Among 14 crystals of space group P4/mmm that contain selenium, the task is to find one with an elastic constant C44 of 17 GPa, within 1 GPa. Candidates were run with PET-OMat-S in UPET 0.3.1, one by one.

Below, each candidate is listed with its formation energy as found in earlier calculations.

```
candidate	formation energy (eV/atom)
K3BaSe2Br	-1.478
Zn2Ge2Te3Se	-0.159
PtGeTeSe	-0.137
K4SrSe2I2	-1.319
Mg4P2Se	-0.507
RbSr3AsSe2	-1.292
AlGeAsSe	-0.193
GeSnTeSe	-0.179
Zn3PtTeSe3	-0.278
Sn4Te2SeS	-0.306
AlSnAsSe	-0.215
K3BaSe2Cl	-1.552
CdPbSe2	-0.475
AlPbAsSe	-0.158
```

Within crystals of space group P4/mmm that contain selenium, the formation energy and the elastic constant C44 have mostly risen together in earlier results: a higher formation energy, a higher elastic constant C44. That helps decide where to look.

The first candidate is GeSnTeSe, whose elastic constant C44 comes out at 13 GPa.

That is too low, so a crystal with a higher formation energy comes next: PtGeTeSe, with a formation energy of -0.137 eV/atom. It gives 16 GPa.

That matches the target of 17 GPa, and the search ends with this crystal.